The thickness of a hydrogen-capped film with (001) faces at which Ge (P4_32_12) attains a chosen electron affinity

The aim here is to find the thickness of a hydrogen-capped film with (001) faces at which Ge (P4_32_12) has an electron affinity of 3.071 eV to within 0.040 eV. We address this with PBEsol in VASP 6.6.1. Before the calculations reported here, each structure was relaxed with PBE. Runs are available at 3.6, 5.4, 7.2 and 9 Å and at no other settings.

At 7.2 Å, the starting point, the result is 3.755 eV. Since the result is too high and one run alone does not show the direction, a second run followed at 5.4 Å. It yields 3.449 eV. The last step went the right way but not far enough, so we continued to 3.6 Å. This gives 3.054 eV. This is within the tolerance of the target value, so the search ends here after three runs.